Which of these 14 crystals of space group R3m that contain sulfur has a band gap of 1.59 eV, within 0.04 eV? The band gap is calculated with r2SCAN+D3(BJ) in VASP, one candidate at a time. Before these calculations, all structures had been relaxed with PBE+D3(BJ). For each candidate, the mean atomic mass is already available:

| candidate | mean atomic mass (u) |
|---|---|
| GaInSeS | 73.89 |
| BiSbSeS2 | 94.77 |
| BiSb3S6 | 76.66 |
| Bi2TeSeS | 131.32 |
| Al2SeS | 41.25 |
| In4Se3S | 91.03 |
| Ga2SeS | 62.62 |
| BiSbS3 | 85.38 |
| BiSbSe2S | 104.15 |
| Bi2Sb2Se3S3 | 99.46 |
| In8TeSe6S | 97.00 |
| GaInS2 | 62.17 |
| Bi2Sb2Te3S3 | 114.05 |
| ZnIn2S4 | 60.47 |

For crystals of space group R3m that contain sulfur, earlier results point to a rule: a higher mean atomic mass usually means a smaller band gap. That guides the choice of candidates.

First up is Ga2SeS. Its band gap comes out at 1.52 eV. Too low. We move to a lower mean atomic mass and try ZnIn2S4 (60.47 u), which gives 0.59 eV. That went the wrong way: ZnIn2S4 is further from the target, which shows that the mean atomic mass doesn't decide everything. We carry on. Since that is too low, we pick Al2SeS, whose mean atomic mass is lower at 41.25 u. Its result is 1.57 eV. This crystal is the one we were after, and the search ends.